The aim here is to find the share of Hg replaced by Cd at which the Debye temperature of HgTe (zinc blende) reaches 124.72 K, to within 0.70 K. This was done with calculations using r2SCAN in the unnamed plane-wave code. It should be said that runs could only be carried out at 0, 25, 50, 75 and 100 %, and no intermediate settings were considered.

Starting at 0 % gives a value of 122.73 K.
The first run used the setting at one end of the available range, and the value it gave was too low. This meant that only the settings on one side of it were left to try, so the next run used 25 %, which gave 126.10 K.
None of the available settings met the tolerance. The target, 124.72 K, lies between the results for 0 % and 25 %, two neighbouring settings, and 25 % comes closest with 126.10 K. Drawing a straight line between the two results gives an estimate of about 15 % for the target.